Strain along [010] under uniaxial stress as a means to set the density of MgGe2SnSb4 (Cm)

PBE calculations with CP2K 2026.2 locate the strain along [010] under uniaxial stress giving MgGe2SnSb4 (Cm) a density of 5.68 g/cm³ (tolerance 0.01 g/cm³). The accessible settings are restricted to -3, -1.5, 0, +1.5 and +3 %.

At 0 %, the result is 5.79 g/cm³. With the value too high, the next step follows from physics: stretching a crystal usually lowers its density. Hence +3 %, giving 5.68 g/cm³. The target is reached at +3 %, with 5.68 g/cm³.